### Identification of a crystal with a target density of states near the Fermi level among crystals that contain titanium

Which of the 15 crystals that contain titanium has a density of states near the Fermi level of 0.844 states/eV per atom? A result within 0.040 states/eV per atom is accepted, and the density of states near the Fermi level is obtained for each candidate separately from LDA calculations in Elk. Prior to these calculations, each crystal structure was relaxed with r2SCAN.

For all candidates, the mean atomic mass is known in advance. The values are as follows.

```
candidate,mean atomic mass (u)
TiNbC (P3m1),50.9
Ti4VN5 (R-3m),31.2
TiPd2Sn (Heusler),94.9
TiSb (rock salt),84.8
Li5TiAs2N (P4/mmm),27.4
TiAlCuRh (F-43m),60.3
TiAlNiCu (F-43m),49.3
TiTaC2 (C2/m),63.2
Ti4O (Pm-3m),41.5
TiAl (P4/nmm),37.4
ZrTi2MoC4 (C2/m),41.4
TiSb (zinc blende),84.8
TiAl2Ni (P4/mmm),40.1
TiMoC (P3m1),51.9
TiSb (P6_3/mmc),84.8
```

Among crystals that contain titanium, a higher mean atomic mass has mostly been found to go with a higher density of states near the Fermi level. The choice of candidates is guided accordingly.

TiSb (P6_3/mmc) is calculated first. The result is 1.396 states/eV per atom.

As the result is too high, TiMoC is taken next, its mean atomic mass of 51.9 u being lower. The calculation gives 0.637 states/eV per atom.

A straight-line estimate gives a mean atomic mass of approximately 60.9 u for the target. Of the candidates left, TiAlCuRh lies nearest, at 60.3 u, and a value of 0.819 states/eV per atom is found.

Since the target of 0.844 states/eV per atom is met within the tolerance, this crystal is taken as the answer.